The question here is which biaxial strain in the (010) plane gives AlCo (C2/m) a strain normal to the plane of −1.77 %, to within 0.20 %. Calculations with PET-OMat-S, run in UPET, are used to answer it. Within this protocol, a run can be made at each of -2, -1, +1 and +2 %, and at no setting outside this list.

Run 1 is made at −1 %. It gives 0.86 %. The value so far is too high. Since a crystal that is stretched in a plane usually gets thinner across it, the next run moves to +2 %, which gives −1.70 %. The deviation from the target is now within the tolerance. The search therefore ends after two runs.